Goal: among 11 crystals of space group P-6, find one with a maximum zone-centre phonon frequency without LO shift of 347.65 cm⁻¹, within 20.00 cm⁻¹. Maximum zone-centre phonon frequency without LO shift is calculated one candidate at a time with PET-OMat-S in UPET. For each candidate, bulk modulus is already known from earlier calculations:

```
candidate    bulk modulus (GPa)
CdW6PbSe6                    43
Ta2NbP3                     156
Ni3Pd3Si2Ge                 173
Si3Sn3P8                     49
Ta2VC3                      247
Ta2CrN3                     275
Ta2WN3                      322
Ni3Mo3SiGe2                 203
Mn3Pd3AsP2                   95
Ti6FeTeS                    128
VW2N3                       302
```

Earlier results on crystals of space group P-6 show a trend: where bulk modulus is higher, maximum zone-centre phonon frequency without LO shift is mostly higher. Candidates are chosen with this in mind.

VW2N3 is run first and gives 675.94 cm⁻¹.

This is too high, so a crystal with a lower bulk modulus comes next: Ti6FeTeS, whose bulk modulus is 128 GPa. It gives 300.16 cm⁻¹.

From a linear estimate, the target lies at a bulk modulus of about 150 GPa. Ta2NbP3 has 156 GPa and yields 406.27 cm⁻¹.

Search closed without a match. From the results so far and the selection rule, the wanted crystal should have a bulk modulus between 128 GPa and 156 GPa, but none of the untried candidates falls in that range. Closest result: 300.16 cm⁻¹ for Ti6FeTeS.